From 9 crystals that contain aluminium, a crystal with a density of 5.942 g/cm³, within 0.200 g/cm³, was sought. Each candidate was calculated individually with PBE in ABINIT.

Known values of the mean atomic mass for all candidates were as follows.

```
candidate         mean atomic mass (u)
InAlSb2 (P-4m2)                     96
Al3W2 (I4/mmm)                      90
AlCoAgIr (F-43m)                    97
AlSb (R-3m)                         74
Al3Pt2 (P-3m1)                      94
AlSb (P4/mmm)                       74
Cs2Al2SO3 (R-3m)                    50
TaAl3 (I4/mmm)                      65
ScAl2GaN4 (Cm)                      28
```

Candidates were selected using the trend found earlier for crystals that contain aluminium: a higher mean atomic mass mostly came with a higher density.

The search began with Al3Pt2, which gave 9.599 g/cm³. The value was above the target. A crystal with a lower mean atomic mass, TaAl3 at 65 u, was calculated next and yielded 6.827 g/cm³. According to a linear estimate, the target corresponded to a mean atomic mass of about 56 u. The next candidate was Cs2Al2SO3 (50 u), which gave 3.962 g/cm³. No further candidate was calculated. Taken together, the results and the search rule indicated mean atomic mass between 50 u and 65 u for the wanted crystal, yet no untried candidate had a value there. Of all the results, that of TaAl3 came closest, with 6.827 g/cm³.